# Biaxial strain in its plane as a handle on the mean nearest-neighbour distance of CoIrCl6 (single layer)

Here's a search for the biaxial strain in its plane at which CoIrCl6 (single layer) has a mean nearest-neighbour distance of 2.309 Å (tolerance 0.001 Å). All runs are PBE, done in SIESTA. We can only run at 0, +0.75, +1.5 and +2.25 %, which means the closest match among those is the best we can report.

The first run, at 0 %, gives 2.297 Å. The value so far is too low. Since stretching a crystal usually moves its atoms apart, the next setting to try is +0.75 %, which gave 2.303 Å. Going by a straight line through the previous two points, the target should be near +1.50 %. At +1.5 %, the nearest setting on offer, the result is 2.309 Å. That sits within the tolerance of the target, so no further runs are needed. Total: three runs.

For reference, this table lists every run from above in the order they were done.

```json
[
  {"strain (%)": 0, "mean nearest-neighbour distance (Å)": 2.297},
  {"strain (%)": 0.75, "mean nearest-neighbour distance (Å)": 2.303},
  {"strain (%)": 1.5, "mean nearest-neighbour distance (Å)": 2.309}
]
```